### A target maximum atomic spin moment among crystals of four elements

A maximum atomic spin moment of 4.215 μB, within 0.060 μB, is the target for a search among 9 crystals of four elements. Each candidate is calculated in turn with PW91 in VASP.

The table below lists the mean nearest-neighbour distance of each candidate, taken from earlier calculations.

```
candidate	mean nearest-neighbour distance (Å)
Ba2LaRuO6 (R-3)	2.18
BaCaRu2O6 (Fm-3m)	2.15
Sr2LaRuO6 (R-3)	2.13
Ba2NbRuO6 (Fm-3m)	2.19
VMnCr4O8 (F-43m)	1.99
TiMoCN (P3m1)	2.16
TaCo6SiGe (P-6)	2.41
ZrHfVO6 (P3m1)	2.11
VSnPbC (P3m1)	2.24
```

Among crystals of four elements, a larger mean nearest-neighbour distance has mostly gone with a smaller maximum atomic spin moment in earlier results. The choice of candidate is guided by this. The maximum atomic spin moment of ZrHfVO6, taken first, comes out as 1.057 μB. A smaller mean nearest-neighbour distance is sought because the last value is too low. The candidate VMnCr4O8 (1.99 Å) is taken and gives 4.206 μB. The target of 4.215 μB is met, so this is the crystal that was looked for.